### Selecting, from films with (11-20) faces, a crystal of given ionisation energy

Among 11 films with (11-20) faces, one with an ionisation energy of 4.5 eV within 0.1 eV is sought. Candidates are calculated one after the other with PBEsol+D3 using SIESTA. Structural relaxation had been carried out beforehand with PBE, and the resulting structures were used without further change. The following table lists the band gap of the candidates, taken from earlier calculations.

```
candidate,crystal structure,film,band gap (eV)
AlGaO3(11-20),R3c,9.9 Å,2.067
Zn3CdO4(11-20),P3m1,8.4 Å,1.068
MgCd4Se5(11-20),R3m,6.5 Å,1.784
ZnCdO2(11-20),R3m,6.9 Å,1.025
Al2InSb3(11-20),P3m1,9.0 Å,0.849
Mg2ZnCdO4(11-20),P3m1,8.4 Å,1.472
Cd3Hg2SeS4(11-20),R3m,8.5 Å,1.350
AlInAsP(11-20),R3m,8.2 Å,1.337
AlIn2As2P(11-20),P3m1,4.2 Å,1.847
AlGa4Sb5(11-20),R3m,8.8 Å,0.681
Zn2CdO3(11-20),P3m1,6.7 Å,1.151
```

In selecting candidates, use is made of the observation, based on earlier results for films with (11-20) faces, that a larger band gap is mostly associated with a higher ionisation energy.

The first candidate is AlGaO3(11-20), with an ionisation energy of 7.1 eV.

Since the result exceeds the target, the next candidate is chosen with a smaller band gap. This is AlGa4Sb5(11-20), with a band gap of 0.681 eV, and its calculation yields 4.5 eV.

As this value is within the tolerance of the target, the search is concluded, and this crystal is the one sought.